Question: at which biaxial strain in the (001) plane does the volume per atom of GeO2 (rutile) reach 9.68 Å³, within 0.02 Å³? Calculations with PBEsol in ABINIT 10.8.3 answer it. Runs are possible only at -1.5, -0.75, 0, +0.75 and +1.5 %.

Starting at 0 %, the calculation returns 9.47 Å³. Because stretching a crystal usually gives it more volume, a value that is too low calls for a step toward +1.5 %. That run yields 9.67 Å³. This lies within the tolerance, so the search ends after two runs.